### Looking for the pressure that gives Cu2AgSb (F-43m) the wanted volume per atom

This search looks for the pressure that brings the volume per atom of Cu2AgSb (F-43m) to 16.045 Å³ (tolerance 0.040 Å³). Calculations use PBEsol in SIESTA. The available settings are limited to 0, 2, 4 and 6 GPa, and the answer must be sought among these.

First run at 0 GPa: 16.328 Å³.

The value so far is too high. Since pressure lowers the volume per atom, the next run uses 4 GPa, which gives 15.796 Å³.

Going by a linear estimate, about 2.1 GPa. The nearest setting is 2 GPa, giving 16.035 Å³.

Good enough. At 2 GPa the result is 16.035 Å³, so we stop here after three runs.